Which of the crystals that contain zirconium has the effective electron mass we want

We're looking through 12 crystals that contain zirconium for an effective electron mass of 0.391 mₑ, with a tolerance of 0.050 mₑ. The effective electron mass of each candidate is calculated with GLLB-SC in GPAW as we go. Before any of these calculations, the crystal structures had been relaxed with PBE, which is another method.

So we start from what earlier calculations give for the minimum direct gap of each candidate:

```json
[
  {"candidate": "BaZr2PbO6", "structure": "P4/mmm", "minimum direct gap (eV)": 6.010},
  {"candidate": "ZrTi2GeO8", "structure": "P2", "minimum direct gap (eV)": 4.943},
  {"candidate": "Zr3Si3N8", "structure": "Pm", "minimum direct gap (eV)": 3.774},
  {"candidate": "ZrGe3O8", "structure": "C222", "minimum direct gap (eV)": 4.346},
  {"candidate": "BaZr2SnO6", "structure": "P4/mmm", "minimum direct gap (eV)": 5.254},
  {"candidate": "ZrSn3S8", "structure": "R-3m", "minimum direct gap (eV)": 1.789},
  {"candidate": "ZrSi5C6", "structure": "P3m1", "minimum direct gap (eV)": 1.562},
  {"candidate": "Zr2HfTiO8", "structure": "Cm", "minimum direct gap (eV)": 5.301},
  {"candidate": "Zr3N4", "structure": "Fd-3m", "minimum direct gap (eV)": 2.244},
  {"candidate": "ZrSi5N8", "structure": "Pm", "minimum direct gap (eV)": 4.699},
  {"candidate": "ZrSiC2", "structure": "R3m", "minimum direct gap (eV)": 2.091},
  {"candidate": "Zr2HfGeO8", "structure": "P-4m2", "minimum direct gap (eV)": 2.528}
]
```

Going by earlier results for crystals that contain zirconium, those whose minimum direct gap is larger mostly have an effective electron mass that is larger. That steers the next pick. We start with BaZr2SnO6, whose effective electron mass comes out as 0.814 mₑ. That is too high, so a crystal with a smaller minimum direct gap comes next: Zr3Si3N8, with a minimum direct gap of 3.774 eV. It gives 0.750 mₑ. The result exceeds the target, and the search turns to a smaller minimum direct gap. The choice is Zr2HfGeO8, at 2.528 eV, which yields 0.456 mₑ. From a straight line through the last two results, we'd want a minimum direct gap around 2.253 eV. That points to Zr3N4 (2.244 eV), with a result of 0.372 mₑ. Here we have it: this crystal is the one we wanted.